## Finding the pressure at which Cu6RhIr (P-6m2) reaches a target volume per atom

We sought the pressure at which the volume per atom of Cu6RhIr (P-6m2) reaches 12.693 Å³, within 0.040 Å³, using PBE calculations in VASP. Only the settings 0, 4, 8 and 12 GPa are accessible in the present set of runs.

We started at 4 GPa, which gives 12.404 Å³. At this stage the result was too low. It is known that pressure lowers the volume per atom, so 0 GPa was chosen next, giving 12.683 Å³. Since this result is within the tolerance, no further runs were needed. In total, the search took two runs.